Target: a mean nearest-neighbour distance of 2.562 Å ± 0.001 Å for Zn3BiP (Pmm2). The setting varied is biaxial strain in the (001) plane, and each run is a PBE calculation in GPAW 26.7.0. The available settings are limited to 0, +0.8, +1.6 and +2.4 %.

At 0 %, the starting point, the result is 2.557 Å. The current value is too low, and stretching a crystal usually moves its atoms apart. The search therefore continued with +0.8 %, which produced 2.562 Å. The setting +0.8 % gives 2.562 Å, which is close enough to 2.562 Å. This concludes the search, after two runs.